### SrBi2O6 (P-31m): finding the biaxial strain in the (10-10) plane that gives the wanted minimum direct gap

At which biaxial strain in the (10-10) plane does the minimum direct gap of SrBi2O6 (P-31m) come to 2.83 eV, within 0.01 eV? We run HSE06 calculations in the unnamed plane-wave code to find out. We restrict the search to 0, +1.5, +3 and +4.5 %, since the setup allows runs at these settings only.

The first run, at 0 %, gives 3.05 eV. At the outermost setting the first run gives a value that is too high. The remaining candidates all lie on one side, and the next run, with +1.5 %, gives 3.01 eV.

We move in the right direction but fall short, so the next run is at +3 %, further on. It yields 2.95 eV. Still short of the target, we push further to +4.5 %, which gives 2.83 eV. The value is close enough to 2.83 eV, so no further runs follow.